Among 12 films with (110) faces, one with a net spin moment per atom of 1.70 μB, to within 0.07 μB, is sought. Each candidate is calculated in turn with LDA in Quantum ESPRESSO. Earlier calculations give the mean nearest-neighbour distance for every candidate, as listed below.

| candidate | crystal structure | film | mean nearest-neighbour distance (Å) |
|---|---|---|---|
| MnGa(110) | P4/mmm | 5.6 Å | 2.5276 |
| TiMnCo2(110) | Heusler | 8.0 Å | 2.3808 |
| MnCo2Si(110) | Heusler | 3.9 Å | 2.3209 |
| MnFe2Si(110) | Heusler | 7.7 Å | 2.3162 |
| VAlFeCo(110) | F-43m | 7.9 Å | 2.3174 |
| Fe2CoCu(110) | Pmmm | 6.0 Å | 2.3912 |
| ZnNi2O3(110) | – | 9 Å, Zn at the surface | 1.9961 |
| MnFe2Ni(110) | P4/mmm | 3.4 Å | 2.3884 |
| MnCrGe2(110) | Heusler | 4.1 Å | 2.5285 |
| Co(110) | fcc | 7.4 Å | 2.3221 |
| Mg3Ni2O5(110) | – | 8 Å, Ni at the surface | 1.8486 |
| MnS(110) | rock salt | 8.5 Å | 2.3352 |

Earlier data on films with (110) faces show that the net spin moment per atom is mostly larger where the mean nearest-neighbour distance is larger. This holds for films with (110) faces and directs the search.

1. ZnNi2O3(110) comes first and gives a net spin moment per atom of 0.00 μB.
2. The target lies above this value, so Fe2CoCu(110), at a larger mean nearest-neighbour distance of 2.3912 Å, is calculated next: 1.64 μB.

This crystal meets the target of 1.70 μB, so the search stops here.